At which pressure does the density of AlIn2N3 (Cmc2_1) hit 5.88 g/cm³, within 0.03 g/cm³? We find out by running SevenNet-0 calculations in SevenNet. We can run the calculations at 0, 5, 10 and 20 GPa and at no other settings.

First up is 5 GPa, giving 6.07 g/cm³. So far the result is too high. We know that pressure raises the density, so that points to 0 GPa as the next setting. It gives 5.88 g/cm³. The search ends here, since this is within the tolerance. Total: two runs.